The question here is which of 11 crystals that contain yttrium has an effective electron mass of 0.40 mₑ, to within 0.01 mₑ. I calculated the effective electron mass of the candidates one after another with AM05, using SIESTA 5.4.2. The crystal structures were relaxed beforehand with PBEsol. From earlier calculations, I compiled the band gap of all candidates, as listed below.

| candidate | structure | band gap (eV) |
|---|---|---|
| RbKY2Cd2As4 | Cm | 0.7 |
| YAlO3 | R32 | 4.4 |
| KYSi2O6 | I-42m | 3.5 |
| YSc6Ga3N10 | Pm | 0.8 |
| YScAl2N4 | Pmmm | 0.6 |
| YAuO2 | P6_3/mmc | 2.8 |
| KYCdAs2 | Cmc2_1 | 0.7 |
| YAl2GaN4 | Pmmm | 1.7 |
| KYHf2O6 | I-42m | 4.0 |
| YAlO3 | cubic perovskite | 2.8 |
| Y3AlO6 | R3 | 4.7 |

For crystals that contain yttrium, previous results indicate that the effective electron mass is mostly larger when the band gap is larger. This guided my selection.

The search opened with RbKY2Cd2As4, which yielded 0.33 mₑ. The value falls short of the target. I therefore chose a candidate with a larger band gap, namely YSc6Ga3N10 (0.8 eV), and obtained 0.40 mₑ. This agrees with 0.40 mₑ within the tolerance, so no further candidates needed to be examined.